At which share of Br replaced by Cl does the density of Cd3Br4F2 (I4/mmm) reach 3.56 g/cm³, within 0.04 g/cm³? Runs with PBE in Quantum ESPRESSO answer this. Only the settings 0, 25, 50, 75 and 100 % are available for calculation, and no values in between can be run.

At 100 %, the first calculation gives 3.36 g/cm³. The first run used the setting at one end of the range, and its result was too low. Only settings on one side remain, so the next run used 75 %, which gave 3.57 g/cm³. Since the result is within the tolerance, the search ends. An exact 3.56 g/cm³ would lie at roughly 76.2 %, interpolating between the runs.